This entry follows a search through 9 films with (010) faces for an ionisation energy of 5.2 eV, within 0.1 eV. Each candidate is calculated in turn with HSE06, using the unnamed plane-wave code. These calculations start from structures that were relaxed with r2SCAN beforehand. Earlier calculations have already provided the band gap for all candidates. They are:

```
candidate,crystal structure,film,band gap (eV)
FeAsSe(010),P2_1/c,8.7 Å,0.267
Cu2SnTe3(010),Imm2,6.4 Å,0.506
LiCoF4(010),P2_1/c,4.8 Å,4.115
Cu2GeS3(010),Imm2,5.5 Å,0.941
RuPSe(010),P2_1/c,5.9 Å,0.649
In3BiS6(010),P2_1/m,5.8 Å,1.493
CuPbAsO4(010),P-1,11.4 Å,3.322
BaTiAg2S4(010),I222,10.5 Å,1.746
InBiS2(010),P2_1/m,11.1 Å,0.903
```

In earlier results for films with (010) faces, the ones with a larger band gap have mostly had a higher ionisation energy too. We use this to pick the next candidate.

We start with CuPbAsO4(010), which gives 6.4 eV. Since that is too high, we pick BaTiAg2S4(010), whose band gap is smaller at 1.746 eV. Its result is 6.0 eV. The result is above the target, so the next candidate should have a smaller band gap. InBiS2(010), with 0.903 eV, comes out at 5.4 eV. A straight line through the last two results puts the target at a band gap of about 0.622 eV. Of the crystals left, RuPSe(010) comes nearest (0.649 eV) and gives 5.2 eV. That fits, so the search stops with this crystal.